Which crystal to pick among single layers for a target electron affinity

The goal here is to find, among 12 single layers, one with an electron affinity of 4.0 eV, within 0.1 eV. Candidates were calculated one after another with rSCAN in GPAW. Be aware that the structures were not relaxed with the same method. The relaxation was done earlier with PBEsol.

For reference, here is the band gap of every candidate, taken from previous calculations.

```
candidate  band gap (eV)
CoPS4               1.14
HgPbBr4             2.41
CdI2                2.92
NiBr2               1.72
MnPS3               0.25
CaZnCl4             4.91
PbO                 3.09
InCl3               4.62
MnCdCl4             2.98
Zr2SeS3             1.03
In4BrCl3            2.77
SnI2                2.31
```

Earlier data on single layers point the way here. Those with a larger band gap mostly show a smaller electron affinity. A first calculation for CaZnCl4 yields an electron affinity of 3.5 eV. That is too low, so a crystal with a smaller band gap comes next: InCl3, with a band gap of 4.62 eV. It gives 4.0 eV. That settles it. This crystal is the one looked for, after two runs in total.